Screening crystals of space group P4mm for a target density

The study searches 12 crystals of space group P4mm for one with a density of 11.02 g/cm³, within 0.30 g/cm³. We compute the density for one candidate after another, using PBEsol in Quantum ESPRESSO. The table lists the mean atomic mass of each candidate, which is already known.

| candidate | mean atomic mass (u) |
|---|---|
| CoPdSiGe | 66.5 |
| Fe5Co6NiPt2 | 77.3 |
| AlNiCuRu | 62.6 |
| LiSnS3 | 44.4 |
| YVCu2Si4 | 47.4 |
| Co2Ni3Pt3 | 109.9 |
| ZrHfTi2N4 | 52.7 |
| PbZrO3 | 69.3 |
| NiPtSiGe | 88.6 |
| Ca2LaPC | 52.4 |
| NbCo2Mo | 76.7 |
| BaPd2AsP | 91.2 |

Earlier results for crystals of space group P4mm show that those with a higher mean atomic mass mostly have a higher density. This guides the choice of candidates.

The first candidate is AlNiCuRu, and its density comes out as 8.63 g/cm³. The value falls short, so we move to Fe5Co6NiPt2, with a higher mean atomic mass of 77.3 u. It returns 11.15 g/cm³. Fe5Co6NiPt2 meets the target with 11.15 g/cm³, after two runs.